## A screen of crystals of space group R3m that contain sulfur by band gap

In this part we want to find which of 8 crystals of space group R3m that contain sulfur has a band gap of 2.66 eV, within 0.10 eV. The band gap is calculated for one candidate at a time with PBE in Quantum ESPRESSO 7.5. The geometries were relaxed first, using PBEsol, and then kept fixed for these calculations.

We already have the mean atomic mass for all candidates. It is given in the following table.

```
candidate   mean atomic mass (u)
Cd7Se2S5                    78.9
Cu5SeS4                     52.5
Zn3Be2SeS4                  42.1
Mg5Se2S3                    37.6
Zn5SeS4                     53.4
CdHgS2                      94.3
In2CS                       68.4
Hg5SeS4                    121.0
```

Our choice was guided by earlier results for crystals of space group R3m that contain sulfur, where those with a higher mean atomic mass mostly have a smaller band gap. The first candidate is CdHgS2, and its band gap comes out as 0.17 eV. That falls short of the target. Moving to a lower mean atomic mass, we tried Mg5Se2S3 at 37.6 u, which gives 2.69 eV. This meets the target: Mg5Se2S3 gives 2.69 eV, which is close enough to 2.66 eV. We needed two runs in total.